The maximum zone-centre phonon frequency without LO shift was to come to 285.2 cm⁻¹, within 9.0 cm⁻¹, for one of 10 crystals with the zinc-blende structure. The candidates were calculated singly with SevenNet-0 in SevenNet. The table below lists the mean nearest-neighbour distance of each candidate, taken from earlier calculations.

| candidate | mean nearest-neighbour distance (Å) |
|---|---|
| InP | 2.5795 |
| AlAs | 2.4805 |
| TiN | 1.9944 |
| GaSb | 2.6923 |
| BP | 1.9624 |
| GaAs | 2.4904 |
| ZrN | 2.1610 |
| TaN | 2.0621 |
| InAs | 2.6807 |
| VN | 1.9224 |

The choice was guided by earlier results for crystals with the zinc-blende structure, in which a larger mean nearest-neighbour distance mostly went with a lower maximum zone-centre phonon frequency without LO shift.

InAs came first and gave a maximum zone-centre phonon frequency without LO shift of 187.8 cm⁻¹. Since the value fell short of the target, AlAs, with its smaller mean nearest-neighbour distance of 2.4805 Å, was taken next, giving 289.4 cm⁻¹. This was the crystal that was sought, and the search stopped after two runs.